There are 12 crystals of space group P312. We need one with a mean nearest-neighbour distance of 2.034 Å within 0.020 Å. Each candidate is run separately with PBEsol in VASP 6.6.1.

For every candidate, the mean atomic mass is known in advance. It is given below.

```
candidate  mean atomic mass (u)
BaTaSbO6                     60
V6CN2                        38
CaZrMoO6                     36
KPtS6I                       61
CaMoSnO6                     39
AlGaIn2O4                    49
TiSnO4                       38
InAg5BiO6                    74
CaHfMoO6                     46
TaAl10Re                     53
CaTiMoO6                     31
CaLiAlF6                     21
```

Earlier results for crystals of space group P312 show that a higher mean atomic mass mostly goes with a larger mean nearest-neighbour distance. This guides the choice.

The first run is on TiSnO4. It gives 1.832 Å. Too low. Next is a crystal with a higher mean atomic mass: AlGaIn2O4, at 49 u. It gives 2.024 Å. This is the crystal that was looked for. The search ends after two runs.